Which of 13 crystals of space group Fddd reaches a mean nearest-neighbour distance of 2.6113 Å within 0.0400 Å? I address this with PBEsol calculations in the unnamed code, one candidate after another. I use the known mean atomic mass of the candidates, given below, to guide the search.

| candidate | mean atomic mass (u) |
|---|---|
| In2Ru | 110.2 |
| Cs2NbCuSe4 | 92.3 |
| In2Co | 96.2 |
| VPdPt | 117.5 |
| Na2SO4 | 20.3 |
| V | 50.9 |
| TiSi2 | 34.7 |
| Si2Ge | 42.9 |
| Ti | 47.9 |
| Na2SeO4 | 27.0 |
| InOF | 49.9 |
| SrN6 | 24.5 |
| Ga2Ru | 80.2 |

I guide the selection by a trend seen in earlier results for crystals of space group Fddd: a higher mean atomic mass mostly comes with a larger mean nearest-neighbour distance.

1. The first candidate is Ti, for which I obtain 2.7358 Å.
2. The result exceeds the target. I therefore choose TiSi2, whose mean atomic mass is lower at 34.7 u, and obtain 2.5226 Å.
3. A straight line through the last two results puts the target at a mean atomic mass of about 40.2 u. Of the remaining candidates, Si2Ge (42.9 u) comes closest and gives 2.5900 Å.

This crystal is the one sought, as its value is close enough to 2.6113 Å to meet the tolerance.